Our question is simple to state: what biaxial strain in its plane brings the mean nearest-neighbour distance of Hf3VSe8 (single layer) to 2.5693 Å, to within 0.0008 Å? Calculations with PET-OMAD-S in UPET will tell us. Runs are available at -1.6, -0.8, 0, +0.8 and +1.6 % and at no other settings.

Our starting point is 0 %, which gives 2.5735 Å. It helps to recall that stretching a crystal usually moves its atoms apart. With the value too high, this points us toward −1.6 %, which gives 2.5653 Å. Drawing a straight line through the last two results, we expect the target near −0.82 %. We run at −0.8 %, the closest setting we can use, and get 2.5694 Å. That result is close enough to 2.5693 Å, and we can stop.